One by one, 9 crystals that contain niobium can be calculated with PBEsol in VASP. The question is which of them has an electronic permittivity of 6.08, within 0.07. Each candidate's band gap has been calculated before. The values are as follows.

```
candidate   structure  band gap (eV)
Rb2NbSbO6       Fm-3m           1.94
ScNbSi2O8       I-4m2           2.97
SrNb2O6        P4/mmm           1.48
YNbO4            C2/c           3.55
Nb2PbO6         P-31m           2.02
CsNbO3           P4mm           1.61
LiNbO3           C2/c           3.63
NbGaO4           Cmmm           1.57
BaSrNbBiO6        I-4           2.21
```

A pattern from earlier results for crystals that contain niobium helps here: those whose band gap is larger mostly have an electronic permittivity that is lower.

1. Calculated first, Rb2NbSbO6 yields an electronic permittivity of 5.17.
2. The result lies below the target. We move to a crystal with a smaller band gap, SrNb2O6 (1.48 eV), and get 6.09.

That is close enough to the target to end the search, after two runs, with this crystal.